### A crystal with a chosen minimum direct gap from among crystals that contain tin

This search covers 11 crystals that contain tin and targets a minimum direct gap of 3.4 eV within 0.1 eV. The minimum direct gap is calculated for each candidate in turn, with r2SCAN in VASP 6.6.1.

Earlier calculations provide the following formation energies for the candidates.

```
candidate    structure  formation energy (eV/atom)
Ge4SnTe4Se          Cm                      -0.095
Si3Sn3N8           P-6                      -0.471
RbSn2As3O12        R-3                      -1.643
SrCaSn2O6        Fm-3m                      -2.420
Nb2SnPb3O9          Pm                      -2.087
HfSi2SnO8         Immm                      -2.739
Si3Ge2Sn          P3m1                       0.090
Ge3Sn2Te4Se        R3m                      -0.145
CdGe2SnN4           Cm                       0.080
Sn9Pb3O16         C222                      -1.307
Zn2SnO4           Cmmm                      -1.713
```

Since earlier results for crystals that contain tin mostly pair a higher formation energy with a smaller minimum direct gap, we choose candidates accordingly. We start with Sn9Pb3O16, which gives 0.6 eV. Since the value falls short, we try HfSi2SnO8, whose formation energy is lower at -2.739 eV/atom. It gives 3.4 eV. This crystal fits the search, and no further candidates need to be checked.